At which biaxial strain in the (100) plane does the strain normal to the plane of AlIn3Sb2As2 (C2) reach 2.1 %, within 0.2 %? We answer this with MACE-MPA-0+D3(BJ) calculations in MACE. The calculations cover only the settings -1.6, -0.8, +0.8 and +1.6 %.

The first run, at +0.8 %, gives -1.1 %.

The value so far is too low. Since a crystal that is stretched in a plane usually gets thinner across it, the next run moves to -0.8 %, which gives 1.1 %.

A straight line through the last two runs reaches the target at about -1.53 %. The nearest available setting is -1.6 %, and it gives 2.1 %.

After three runs, the setting -1.6 % yields 2.1 % and so meets the target.